A search was made for the share of La replaced by Y at which the band gap of LaAlO3 (cubic perovskite) equals 2.979 eV to within 0.040 eV, using BLYP as implemented in VASP 6.6.1. The atomic positions and cell shapes had been optimized beforehand with PBE. Calculations are available only at 0, 25, 50, 75 and 100 %, so the search is confined to these settings.

The first calculation, at 50 %, gives 3.280 eV.

The result lies above the target. To find out which way to go, a further run at 75 % was performed, which gives 3.120 eV.

A linear estimate based on the two most recent runs places the target near 97 %, so the next calculation is made at 100 %, the closest available setting. It yields 2.955 eV.

This is close enough to the target of 2.979 eV, and the search ended after three runs.

The runs described above are listed in the following table in the order in which they were carried out.

```json
[
  {"share replaced (%)": 50, "band gap (eV)": 3.280},
  {"share replaced (%)": 75, "band gap (eV)": 3.120},
  {"share replaced (%)": 100, "band gap (eV)": 2.955}
]
```